### Finding the strain along [001] under uniaxial stress that sets the density of HfSi3O8 (C2)

Calculations with PBE in VASP are used to locate the strain along [001] under uniaxial stress at which the density of HfSi3O8 (C2) equals 2.907 g/cm³ to within 0.004 g/cm³. Runs are available only at -1.6, -0.8, 0, +0.8 and +1.6 %.

A first calculation at 0 % yields 2.949 g/cm³.

The current value is too high, and stretching a crystal usually lowers its density. This points to +1.6 % as the next setting. It gives 2.907 g/cm³. This is within the tolerance, and the search ends.